## Search among crystals of space group I4/mmm that contain ruthenium for a target Debye temperature

Among 11 crystals of space group I4/mmm that contain ruthenium, a crystal with a Debye temperature of 442.51 K (tolerance 10.00 K) is sought. Each candidate is calculated separately with PET-OMat-S in UPET 0.3.1.

For each candidate, the volume per atom from earlier calculations is as follows.

\begin{tabular}{lr}
\hline
candidate & volume per atom (Å³) \\
\hline
Al2Ru & 14.0 \\
Nb7Ru & 17.7 \\
NiRu2Si6 & 14.6 \\
Ru8W & 14.1 \\
Ni3Ru2Si10 & 14.1 \\
Ni2Cu2Ru & 11.9 \\
Pd3Ru2Si10 & 15.8 \\
Al4Co2CuRu & 12.5 \\
Hf2RuN3 & 11.2 \\
ThGa2Ru2 & 18.6 \\
PtRu4 & 14.2 \\
\hline
\end{tabular}

Earlier results for crystals of space group I4/mmm that contain ruthenium show that those with a larger volume per atom mostly have a lower Debye temperature. This guides the choice of candidates.

The first candidate is Ru8W. Its Debye temperature is 466.68 K.

Since the value exceeds the target, the search moves to a larger volume per atom. NiRu2Si6, at 14.6 Å³, gives 327.27 K.

Assuming a linear relation between the last two points gives 14.2 Å³. The remaining candidate closest to this in volume per atom is PtRu4 (14.2 Å³). Its value is 440.65 K.

This is the crystal that was looked for. No further candidates are examined.